From a set of 10 crystals of space group I2_12_12_1, a crystal with a minimum direct gap of 1.31 eV, allowing a deviation of 0.09 eV, is to be found. Each candidate is calculated individually in VASP at the PBEsol level. The following table lists the volume per atom of every candidate, as known from earlier calculations.

| candidate | volume per atom (Å³) |
|---|---|
| PNO | 12.6 |
| SiGe | 21.3 |
| SbNO | 19.9 |
| ScAgTeS | 27.4 |
| GaAgSeS | 22.5 |
| AlBAs2 | 17.9 |
| MgSnSbP | 29.1 |
| AsNO | 15.1 |
| NaInTeS | 30.5 |
| LaHfNO2 | 13.6 |

In earlier results for crystals of space group I2_12_12_1, the minimum direct gap is mostly smaller when the volume per atom is larger. The selection of candidates is based on this.

The search starts with LaHfNO2, which gives 2.63 eV.

This result is above the target, so a crystal with a larger volume per atom is taken next: SbNO, whose volume per atom is 19.9 Å³. It gives 1.31 eV.

The target is thereby met within the tolerance, and this crystal is taken as the one looked for.